Matching a required mean nearest-neighbour distance within a set of crystals of space group Pmmm

Among 9 crystals of space group Pmmm, one with a mean nearest-neighbour distance of 2.48 Å (within 0.02 Å) is sought. Candidates are calculated one after the other with PBEsol in VASP.

Values of mean atomic mass are known in advance for all candidates and are shown below.

\begin{tabular}{lr}
\hline
candidate & mean atomic mass (u) \\
\hline
Zr2SiGeS8 & 44.97 \\
FeNiPt2 & 126.17 \\
Co3PtSi8 & 49.71 \\
HfTiNbVO8 & 41.52 \\
Zr2TaWSi4 & 82.45 \\
Sc4GaInN6 & 37.37 \\
InNi3 & 72.72 \\
Ti2Ta2Si3Ge & 76.81 \\
MgCd3O4 & 53.19 \\
\hline
\end{tabular}

The choice was guided by a trend seen in earlier results for crystals of space group Pmmm: a higher mean atomic mass mostly comes with a larger mean nearest-neighbour distance.

A first calculation for Ti2Ta2Si3Ge yields 2.57 Å.

As the result is above the target, InNi3 was chosen next for its lower mean atomic mass (72.72 u). This gives 2.48 Å.

This is therefore the crystal that was being looked for, with the target of 2.48 Å met within tolerance.